**A search among crystals of three elements for a crystal with a given entropy at 298 K**

Among 9 crystals of three elements, we seek one whose entropy at 298 K equals 40 J/(K·mol of atoms) within 1 J/(K·mol of atoms), evaluating the candidates one after another with PET-OMAD-S in UPET 0.3.1. The table below gives the known mean atomic mass of each candidate.

```
candidate          mean atomic mass (u)
InCuSe2 (I-42d)                    84.1
KRh2P2 (I4/mmm)                    61.4
In2AsP (I-42d)                     83.9
GaCuO2 (P6_3/mmc)                  41.3
MgTi3B8 (P6/mmm)                   21.2
Sc3Au2Pt (P-3m1)                  120.6
MgZn3Se4 (Cm)                      67.0
ScRh3B (Pm-3m)                     72.9
NbAlO4 (C2/c)                      30.6
```

Earlier results for crystals of three elements show that those with a higher mean atomic mass mostly have a higher entropy at 298 K, and this guided the choice of candidates. Starting with In2AsP, the calculated entropy at 298 K is 36 J/(K·mol of atoms). The result is below the target, so InCuSe2, with a higher mean atomic mass of 84.1 u, is calculated next and gives 41 J/(K·mol of atoms). Since this result lies within the tolerance, the crystal is the one sought, and no further candidates were needed.